We determine, through calculations with r2SCAN in the unnamed code, the biaxial strain in the (001) plane at which the in-plane stress of ZnCu2GeSe4 (I-42m) equals 1.50 GPa within 0.20 GPa. Only the settings -2, -1, +1 and +2 % were available for the calculations, and any answer must be drawn from them.

A first calculation at -2 % gives -1.74 GPa. The value so far was too low. Because more stretching needs more tensile stress, the next run used -1 %, which gave -0.84 GPa. Following a linear estimate of about +1.6 % from the last two runs, we take the closest available setting, +2 %, which gives 1.53 GPa. The result falls within the tolerance, which ends the search after three runs.